## Crystals that contain platinum: selecting by net spin moment per atom

Which of these 10 crystals that contain platinum has a net spin moment per atom of 1.33 μB, within 0.06 μB? Each candidate is calculated in turn, with PBE+U in VASP 6.6.1. Earlier calculations give the volume per atom of each candidate:

| candidate | structure | volume per atom (Å³) |
|---|---|---|
| CsNiPtF5 | Imma | 17.1 |
| Ca3CrPtO6 | C2/c | 12.8 |
| CrAgPtF6 | P31c | 14.0 |
| EuPt6B4 | P-3m1 | 15.9 |
| Gd2Al3Pt6 | R-3c | 18.4 |
| Sr8VPt3O16 | I-4 | 14.3 |
| GdPt2SiGe | P4/nmm | 18.4 |
| Mn6PtGe2O9 | Fm-3m | 14.2 |
| Gd3Ag3Pt | R-3 | 23.8 |
| EuPt5Sn | R-3 | 19.1 |

Among crystals that contain platinum, earlier results link the two properties. When the volume per atom is larger, the net spin moment per atom is mostly larger. The choice follows this.

1. Sr8VPt3O16 is calculated first. It gives 0.04 μB.
2. Since the result is too low, the next candidate has a larger volume per atom. This is Gd2Al3Pt6, with 18.4 Å³. Its result: 1.30 μB.

This is the crystal that was sought.